Using TM in VASP, we look for the share of Cd replaced by Mg that gives CdS (zinc blende) a mean nearest-neighbour distance of 2.467 Å, within 0.005 Å. For this question the available settings are 0, 25, 50, 75 and 100 %, and the answer must be drawn from among them.

At 25 %, the starting point, the result is 2.476 Å.

Since the value is too high and a single run gives no direction, a further run follows at 50 %. It gives 2.464 Å. With this result inside the tolerance, the search is complete. It took two runs.